Which of 13 crystals of space group Pm-3n has a volume per atom of 28.7 Å³, within 0.7 Å³? Candidates are calculated one at a time with PBE in VASP 6.6.1. The table lists the mean atomic mass of the candidates, which is already available.

```
candidate  mean atomic mass (u)
BN                        12.41
GaN                       41.87
In                       114.82
Li                         6.94
Be3Cl                     15.62
Cu                        63.55
As                        74.92
GaAs                      72.32
Pb                       207.20
Fe                        55.84
PtGe3                    103.24
Ti3Pt                     84.67
GaP                       50.35
```

Among crystals of space group Pm-3n, a higher mean atomic mass has mostly gone together with a larger volume per atom in earlier results, and the choice was made accordingly. Starting with BN, the calculated volume per atom is 7.3 Å³. Since the value is too low, the next candidate should have a higher mean atomic mass. PtGe3 (103.24 u) is chosen and gives 17.9 Å³. A straight line through the last two results puts the target at a mean atomic mass of about 195.78 u. Of the crystals left, Pb comes nearest, at 207.20 u, and gives 32.9 Å³. Too high a value calls for a lower mean atomic mass. The next candidate, In with 114.82 u, gives 28.3 Å³. Since the result agrees with 28.7 Å³, this crystal is the one that was looked for.